Goal: a gap between filled and empty levels of 0.519 eV, within 0.060 eV, among 17 tellurium-doped crystals that contain selenium. The gap between filled and empty levels comes from r2SCAN calculations in VASP 6.6.1, one candidate at a time.

For each candidate, the table below lists the distance to the site's neighbours from earlier calculations.

```
candidate   crystal structure                             defect  mean distance to neighbours (Å)
Cd4Hg2Se5S               P3m1         Te-doped, cell of 36 atoms                             2.80
Cd6SeS5                    Cm         Te-doped, cell of 24 atoms                             2.78
CdHg2Se2S              Cmc2_1         Te-doped, cell of 36 atoms                             2.79
BiSeI                    Pnma         Te-doped, cell of 24 atoms                             3.13
MgHgSe2                   R3m         Te-doped, cell of 28 atoms                             2.78
MgSe                 wurtzite         Te-doped, cell of 36 atoms                             2.74
CdHgSeS                   R3m         Te-doped, cell of 28 atoms                             2.79
Zn3HgSe2S2               Pmm2         Te-doped, cell of 32 atoms                             2.60
Cd3Hg3Se5S               P3m1         Te-doped, cell of 36 atoms                             2.81
Cu2ZnSnSe4              I-42m         Te-doped, cell of 32 atoms                             2.87
ZrSeS                    Imma         Te-doped, cell of 24 atoms                             2.91
Hf3Se5S                     –  Te-doped, sheet, cell of 36 atoms                             2.89
CdSe                 wurtzite         Te-doped, cell of 36 atoms                             2.96
Pt3Se4S2                    –  Te-doped, sheet, cell of 27 atoms                             2.65
Ga4CdSb4Se                R3m         Te-doped, cell of 30 atoms                             2.77
Cd2SeS                   P3m1         Te-doped, cell of 36 atoms                             2.78
K3BaSe2Cl              P4/mmm         Te-doped, cell of 28 atoms                             3.35
```

Earlier results for tellurium-doped crystals that contain selenium show that those with a larger distance to the site's neighbours mostly have a smaller gap between filled and empty levels. This guides the choice of the next candidate.

1. Te-doped Hf3Se5S is calculated first and gives 0.976 eV.
2. The result is above the target. I turn to a crystal with a larger distance to the site's neighbours, Te-doped CdSe (2.96 Å), which gives 0.557 eV.

This is the crystal that was looked for, so the search ends here.